Finding a target bulk modulus among crystals of space group Im-3m that contain ruthenium

We look for a crystal with a bulk modulus of 166.6 GPa within 5.0 GPa among 11 crystals of space group Im-3m that contain ruthenium. Each candidate gets its own PBEsol calculation in Quantum ESPRESSO.

Earlier calculations give the formation energy of each candidate, as the following table lists.

| candidate | formation energy (eV/atom) |
|---|---|
| Sc4Al3Ru | −0.504 |
| TiAl3Ru4 | −0.691 |
| ScZr3Ru4 | −0.651 |
| TiRu4Si3 | −0.810 |
| Sc3TiRu4 | −0.551 |
| Sc4AlRu3 | −0.501 |
| Al3Ru4Si | −0.686 |
| AlRu4Si3 | −0.735 |
| Sc3ZrRu4 | −0.565 |
| ScTi3Ru4 | −0.697 |
| Ti3Ru4Si | −0.825 |

To choose candidates, we use a trend from earlier results: among crystals of space group Im-3m that contain ruthenium, a higher formation energy mostly comes with a lower bulk modulus. First we compute Sc4Al3Ru and find a bulk modulus of 100.7 GPa. Since the value is too low, we choose Al3Ru4Si, with a lower formation energy of −0.686 eV/atom, and obtain 238.2 GPa. Fitting a straight line to the last two results places the target at a formation energy of about −0.591 eV/atom. Sc3ZrRu4, at −0.565 eV/atom, is the closest of those left, and its result is 169.9 GPa. This meets the target 166.6 GPa, so this crystal is the one we look for. The search ends after three runs.